Here we're looking for the pressure that gives Li5BrCl4 (I4/mmm) a lattice parameter a of 3.45 Å, within 0.02 Å. The calculations are done with PET-OMAD-S in UPET. We can only run it at 0, 4, 8, 12 and 16 GPa, so those are the settings to pick from.

First try: 0 GPa, which gives 3.64 Å. The value so far is too high, and we know that pressure usually shortens the lattice parameters. That points us to 8 GPa, which gives 3.45 Å. So we're within the tolerance, and that ends the search.